# Setting the density of MgZnNF (P-6m2) through the biaxial strain in the (0001) plane

Which biaxial strain in the (0001) plane brings the density of MgZnNF (P-6m2) to 4.10 g/cm³? We accept anything within 0.01 g/cm³. To find out, we run SevenNet-0 in SevenNet 0.13.0. There are runs at -3, -2, -1 and 0 %. Those are the only settings we can use.

First try: −3 %. That gives 4.22 g/cm³. Right now we are too high. From physics, stretching a crystal usually lowers its density. So the next run should use −2 %. That run gives 4.18 g/cm³. The last two runs define a straight line. That line reaches the target around 0.0 %. So we go to 0 %, which gives 4.10 g/cm³. That is close enough to the target. The search took three runs.

This table puts every run from the text in one place. It keeps the order in which they ran.

| strain (%) | density (g/cm³) |
|---|---|
| −3 | 4.22 |
| −2 | 4.18 |
| 0 | 4.10 |